Among 14 films with (100) faces, a crystal with a minimum direct gap of 1.774 eV within 0.100 eV is sought. The minimum direct gap is obtained for one candidate after another from LDA calculations in GPAW 26.7.0. For each candidate, the mean nearest-neighbour distance is already known from previous calculations and is listed below.

| candidate | crystal structure | film | mean nearest-neighbour distance (Å) |
|---|---|---|---|
| ZrO2(100) | P4_2/nmc | 7.1 Å | 1.98 |
| LiAgS(100) | Cmcm | 4.5 Å | 2.33 |
| GaTlSe2(100) | I4/mcm | 11.7 Å | 2.61 |
| ZnHg4Te5(100) | Imm2 | 9.0 Å | 2.67 |
| Li2Bi2Se3S(100) | Imm2 | 14.0 Å | 2.68 |
| Si2Ge2SnC(100) | Imm2 | 3.8 Å | 2.03 |
| KAuCl4(100) | I4/mcm | 7.1 Å | 2.42 |
| BaCuTeF(100) | P4/nmm | 6.5 Å | 2.52 |
| Zn3SeS2(100) | Imm2 | 7.6 Å | 2.26 |
| BeGaAgS3(100) | P-1 | 9.7 Å | 2.15 |
| HfSnO4(100) | Cmmm | 13.4 Å | 2.00 |
| HfTiO4(100) | I-4m2 | 5.8 Å | 1.88 |
| MgZnF4(100) | Cmmm | 6.5 Å | 1.92 |
| ZnGeN2(100) | Pna2_1 | 10.8 Å | 1.84 |

The selection relies on a trend seen in earlier results for films with (100) faces: those with a larger mean nearest-neighbour distance mostly have a smaller minimum direct gap.

A first calculation, for Si2Ge2SnC(100), gives 1.159 eV.

The result lies below the target, so HfTiO4(100) is taken next because of its smaller mean nearest-neighbour distance of 1.88 Å. It gives 2.816 eV.

Using a linear estimate from the last two results, the target corresponds to a mean nearest-neighbour distance of about 1.97 Å. ZrO2(100) is closest with 1.98 Å, and its calculation yields 3.518 eV.

Contrary to the rule of thumb, the result for ZrO2(100) is further from the target than before. This shows that the mean nearest-neighbour distance is not all that matters, and the search goes on. With the result too high, a candidate with a larger mean nearest-neighbour distance is selected, namely HfSnO4(100) at 2.00 Å. It yields 1.714 eV.

The crystal sought has thus been found after four runs.